### Screening crystals of space group Cmcm that contain oxygen by band gap

Here the question is which of 11 crystals of space group Cmcm that contain oxygen has a band gap of 5.328 eV, within 0.200 eV. To answer it, I calculate the band gap with LAK in VASP 6.6.1, one crystal at a time. I start from the mean nearest-neighbour distance of each candidate, known from earlier calculations:

| candidate | mean nearest-neighbour distance (Å) |
|---|---|
| MgSn2O5 | 2.015 |
| BiPO4 | 1.684 |
| BaCaTi2O6 | 2.115 |
| CaTi2PbO6 | 2.092 |
| MgZr2O5 | 2.032 |
| MgHf2O5 | 2.013 |
| Li4GeO4 | 1.861 |
| MgTi2O5 | 1.906 |
| SrCaTi2O6 | 2.081 |
| MgSiO3 | 1.847 |
| Li4SiO4 | 1.776 |

Earlier results for crystals of space group Cmcm that contain oxygen show that those with a larger mean nearest-neighbour distance mostly have a smaller band gap. I use this to guide my choice.

For MgZr2O5, the first crystal I calculate, the result is 4.978 eV. The value falls short of the target, so I move to MgHf2O5, whose mean nearest-neighbour distance of 2.013 Å is smaller. The calculation gives 5.426 eV. So this is the crystal the search was after, and I stop here.